At which biaxial strain in its plane does the film height of HfTeSe (single layer) come to 3.159 Å, within 0.009 Å? This was determined from PBE calculations in GPAW. Only the settings 0, +1.2, +2.4 and +4.8 % are accessible in the present set of runs.

The first run, at +2.4 %, gives 3.252 Å. Being too high, the result alone does not indicate the way to go, so we tried +4.8 % next and obtained 3.165 Å. No further settings were tried, as this value falls within the tolerance. The search thus required two runs.